**Which of the crystals that contain sulfur has the wanted band gap**

This entry searches 15 crystals that contain sulfur for one with a band gap of 1.05 eV, within 0.06 eV. Candidates are calculated one by one with PBE+D3(BJ) in GPAW. The crystal structures come from an earlier relaxation with PBE. The mean atomic mass of each candidate is already known:

<table>
<tr><th>candidate</th><th>structure</th><th>mean atomic mass (u)</th></tr>
<tr><td>AlGa3S6</td><td>Cm</td><td>43</td></tr>
<tr><td>AlGaS3</td><td>R-3</td><td>39</td></tr>
<tr><td>In2SeS</td><td>Pmn2_1</td><td>85</td></tr>
<tr><td>KNa2S3</td><td>Amm2</td><td>30</td></tr>
<tr><td>Cd4SeS3</td><td>Amm2</td><td>78</td></tr>
<tr><td>Zn3HgS4</td><td>P3m1</td><td>66</td></tr>
<tr><td>MgCdTeS</td><td>R3m</td><td>74</td></tr>
<tr><td>CuSbS2</td><td>Pnma</td><td>62</td></tr>
<tr><td>Cd2Hg2SeS3</td><td>Pmm2</td><td>100</td></tr>
<tr><td>ZnCd3Se2S2</td><td>Fmm2</td><td>78</td></tr>
<tr><td>Cd3SeS2</td><td>P3m1</td><td>80</td></tr>
<tr><td>ZnPb4Se4S4</td><td>R3m</td><td>103</td></tr>
<tr><td>NaS</td><td>P-62m</td><td>28</td></tr>
<tr><td>SrIn2S4</td><td>Cccm</td><td>64</td></tr>
<tr><td>Sn4TeSeS6</td><td>Cm</td><td>73</td></tr>
</table>

For crystals that contain sulfur, earlier results indicate that the band gap is mostly smaller where the mean atomic mass is higher. The search uses this to decide which candidate to try. Run 1 is Sn4TeSeS6. Its band gap comes out as 0.29 eV. Too low. Next is a crystal with a lower mean atomic mass, AlGaS3 at 39 u. Result: 1.38 eV. A straight line through the last two results puts the target at a mean atomic mass of about 49 u. Of the candidates left, AlGa3S6 comes nearest, with 43 u. It gives 1.06 eV. This crystal meets the target. Done.